## Selecting from crystals that contain aluminium by minimum direct gap

Among 13 crystals that contain aluminium, we look for a minimum direct gap of 1.38 eV, allowing a tolerance of 0.10 eV. The minimum direct gap is computed with rSCAN in GPAW 26.7.0, one candidate at a time. The crystal structures had been relaxed with PBE before these calculations.

For all candidates, the mean atomic mass is known in advance, as given in the following table.

\begin{tabular}{lr}
\hline
candidate & mean atomic mass (u) \\
\hline
Al2GaAs3 (P3m1) & 58 \\
GaAlSb2 (R3m) & 85 \\
Al5BP6 (Cm) & 28 \\
AlB2SbP2 (P3m1) & 39 \\
Al4As3P (Amm2) & 45 \\
Sc3AlO6 (R3) & 26 \\
Al3Ga2BP6 (P3m1) & 35 \\
AlInAs2 (P-4m2) & 73 \\
Al2GaP3 (P3m1) & 36 \\
AlGaIn2N4 (Cm) & 48 \\
Al2GaN3 (P3m1) & 28 \\
AlGa6InN8 (P-42m) & 42 \\
Ga3AlAs4 (P3m1) & 67 \\
\hline
\end{tabular}

The choice of the next candidate follows a tendency seen in earlier results for crystals that contain aluminium, where a higher mean atomic mass mostly goes with a smaller minimum direct gap. Starting with Ga3AlAs4, we obtain a minimum direct gap of 0.85 eV. With the result below the target, we continue with Al2GaAs3, whose mean atomic mass is lower at 58 u. It gives 1.39 eV. The search thus ends with this crystal, which meets the target within the tolerance.